Searching oxygen vacancies for a given defect formation energy

Problem: find a crystal among 13 oxygen vacancies with a defect formation energy of 5.5 eV, within 0.1 eV. Method: calculate the defect formation energy with PBE in GPAW 26.7.0, candidate by candidate.

For each candidate the maximum shift of a host atom is already known from earlier calculations:

```
candidate,crystal structure,defect,max. shift of a host atom (Å)
HfTiO4,P2_1/m,"O vacancy (2-fold site), cell of 23 atoms",0.284
Ge2N2O,Cmc2_1,"O vacancy, cell of 29 atoms",0.294
NaInSO,Pmm2,"O vacancy, cell of 31 atoms",0.321
GeO2,I4_1/amd,"O vacancy, cell of 29 atoms",0.195
Zr3GeO8,I-42m,"O vacancy (3-fold site), cell of 23 atoms",0.178
BaZrO3,cubic perovskite,"O vacancy, cell of 39 atoms",0.025
GeSnO4,Pmn2_1,"O vacancy (next to 2 Ge and 1 Sn), cell of 23 atoms",0.535
Hf2GeSnO8,Cmm2,"O vacancy (site 3 of 4), cell of 23 atoms",0.401
Ta3NbO10,Amm2,"O vacancy (site 1 of 6), cell of 27 atoms",0.191
Zr2SiGeO8,I-4,"O vacancy (next to 1 Si), cell of 23 atoms",0.210
La5YO9,P3m1,"O vacancy (site 2 of 9), cell of 44 atoms",0.092
SiGeN2O,Cm,"O vacancy (next to 2 Ge), cell of 29 atoms",0.297
SiGeO4,C222_1,"O vacancy (site 2 of 2), cell of 23 atoms",0.574
```

In oxygen vacancies, as earlier results show, the defect formation energy is mostly lower where the maximum shift of a host atom is larger. This points to which candidate to take.

We begin with the O vacancy in GeSnO4. Its defect formation energy comes out as 4.1 eV. The result is below the target. We therefore turn to a crystal with a smaller maximum shift of a host atom, namely the O vacancy in Hf2GeSnO8 (0.401 Å), and obtain 4.0 eV. The rule of thumb fails for the O vacancy in Hf2GeSnO8, whose result moved away from the target. So the maximum shift of a host atom is not the whole story. We continue the search. To bring the value up, we pick a crystal whose maximum shift of a host atom is smaller: the O vacancy in Zr2SiGeO8, at 0.210 Å. The result is 5.5 eV. The search is therefore complete after three runs, and this crystal is the answer.